Tuning the minimum direct gap of ScF3 (ReO3 type) by strain along [110] under uniaxial stress

Goal: find the strain along [110] under uniaxial stress at which the minimum direct gap of ScF3 (ReO3 type) reaches 6.71 eV, within 0.01 eV. Calculated with PBEsol in VASP 6.6.1. Settings are limited to -3, -2, -1 and 0 %. Other values cannot be run.

At 0 % the value is 6.73 eV. The value from the first run was too high. That run was already at an end of the available settings. So the search moves to the one side left. Next is -2 %, with 6.68 eV. A line through the last two points hits the target near -0.8 %. Closest option is -1 %. Got 6.71 eV. The result is within the tolerance. The search is finished after three runs.